Using the share of Si replaced by Ge to bring the lattice parameter a of FeSi (P2_13) to a chosen value

The question was at which share of Si replaced by Ge the lattice parameter a of FeSi (P2_13) would reach 4.400 Å, within 0.008 Å, and we answered it with PBEsol calculations in the unnamed code. Only the settings 0, 12.5, 50 and 75 % are admissible for the calculations.

We started at 12.5 % and got 4.426 Å. The value was above the target, but a single point did not show the direction, so we tried 50 % next and got 4.508 Å.

Going by a straight line through the two latest results, the target sat at roughly 1 %. The closest setting on offer was 0 %, which came out at 4.403 Å. That fell inside the tolerance, and we were done after three runs.

Here are all the runs we just went through, in the order we did them.

| share replaced (%) | a (Å) |
|---|---|
| 12.5 | 4.426 |
| 50 | 4.508 |
| 0 | 4.403 |